The target is an in-plane stress of 0.401 GPa for BaSi2 (CdI2 type), within 0.040 GPa. The setting to vary is biaxial strain in the (10-10) plane. Each run uses SevenNet-0 in SevenNet 0.13.0. The settings at which a calculation may be performed are restricted to -1.5, -0.75, +0.75 and +1.5 %.

The first run is at -0.75 %. It gives -0.190 GPa.

So far the result was too low. It is known that more stretching needs more tensile stress. That pointed to +1.5 % as the next setting. The run gave 0.429 GPa. The target is 0.401 GPa, and this is within the tolerance. We stop here.